Goal: find which of 14 crystals that contain titanium has a minimum direct gap of 0.5 eV, within 0.1 eV. We calculate the minimum direct gap one candidate at a time with LDA in Quantum ESPRESSO 7.5. The crystal structures were relaxed beforehand with PBE+D3(BJ). The candidates with their known mean atomic mass:

| candidate | mean atomic mass (u) |
|---|---|
| ZrHfTi2O8 (Pmm2) | 41 |
| TiSnS4 (P3m1) | 49 |
| ZrHf2TiS8 (P2/m) | 63 |
| TiSn4S10 (P-3m1) | 56 |
| MgTiO3 (P4mm) | 24 |
| HfTiI8 (P2) | 124 |
| ZrTi3N4Cl4 (Cmm2) | 36 |
| HfTiF8 (P2) | 38 |
| HfTiCl8 (P2) | 51 |
| ZrTiO4 (P-3m1) | 34 |
| Ti3SnN4Cl4 (Cmm2) | 38 |
| HfTiN2Cl2 (Pmm2) | 54 |
| HfTi3N4Cl4 (Cmm2) | 43 |
| ZrTiN2Cl2 (Pmm2) | 40 |

For crystals that contain titanium, past results show mean atomic mass and minimum direct gap mostly moving in opposite directions: a higher mean atomic mass, a smaller minimum direct gap. That steers the search. The first run is Ti3SnN4Cl4, giving 1.1 eV. Too high, so we chose TiSnS4, with a higher mean atomic mass of 49 u. It gives 0.5 eV. So this crystal is the one the search was after. Done after two runs.